For GeSe (Pnma), the minimum direct gap should reach 1.248 eV, within 0.009 eV. The strain along [010] under uniaxial stress needed is found with DD-RSH-CAM in VASP. All structures had first been relaxed, using r2SCAN+rVV10. Calculations are available only at -1.5, -0.75, 0, +0.75 and +1.5 %.

The search starts at 0 %, which gives 1.311 eV.

The result lies above the target, and one run cannot tell which way to move. Trying +1.5 % gives 1.397 eV.

Through the last two results, a straight line meets the target at about -1.10 %, so the next run is at -0.75 %. It gives 1.253 eV.

This meets the target of 1.248 eV within the tolerance after three runs.

Below, each run appears in the order in which it was made.

```
strain (%)  minimum direct gap (eV)
0                             1.311
1.5                           1.397
-0.75                         1.253
```